## Finding the biaxial strain in the (001) plane that gives PtRhW6 (P4/mmm) a chosen density

For PtRhW6 (P4/mmm), we search for the biaxial strain in the (001) plane that brings the density to 18.530 g/cm³, accepting any result within 0.020 g/cm³. All runs use r2SCAN in VASP. Runs are available at -2, -1, 0, +1 and +2 % and at no other settings.

A first calculation at -1 % returns 18.820 g/cm³. The value obtained so far is too high. Since stretching a crystal usually lowers its density, the next run uses 0 %, which gives 18.712 g/cm³.

From the last two results, a linear estimate places the target at roughly +1.7 %. The run at +2 %, the nearest available setting, yields 18.533 g/cm³. The result is close enough to the target of 18.530 g/cm³, and no further runs are needed.